Among 11 sheets that contain bismuth, one is sought whose energy above the bulk is 0.65 J/m² within 0.01 J/m². Calculations with PET-OMAD-S+D3(BJ) in UPET 0.3.1 are run on one candidate after another. From earlier calculations, we already know the layer spacing of every candidate. The table lists them.

```
candidate          form  layer spacing (Å)
Bi4Te3S3       2 layers              9.873
Bi2Se3         2 layers              9.314
BiSb3Te6       2 layers              9.802
Bi3SbTe3Se3    2 layers              9.725
BiSb3Te4Se2    2 layers              9.636
Bi2S2O         2 layers             13.596
BiSbTe2S       3 layers              9.528
BiSb5Te6Se3    2 layers              9.624
Bi2Sb2Te2SeS3  2 layers              9.259
BiSbS3         2 layers              8.912
Bi2TeSeS       3 layers              9.295
```

For sheets that contain bismuth, the layer spacing and the energy above the bulk have mostly risen together in earlier results. So we pick candidates with that in mind.

For BiSbTe2S, the first candidate, the calculation gives 0.92 J/m².

The last result sits above the target. Next comes BiSbS3, with its smaller layer spacing of 8.912 Å, and it gives 0.56 J/m².

The linear estimate is a layer spacing of about 9.066 Å. Bi2Sb2Te2SeS3, whose layer spacing is 9.259 Å, comes nearest and gives 0.63 J/m².

Drawing a straight line through the last two results, the target should lie near a layer spacing of 9.358 Å. The closest remaining candidate is Bi2Se3 (9.314 Å), which gave 0.65 J/m².

That matches 0.65 J/m² within the tolerance, so this is our crystal.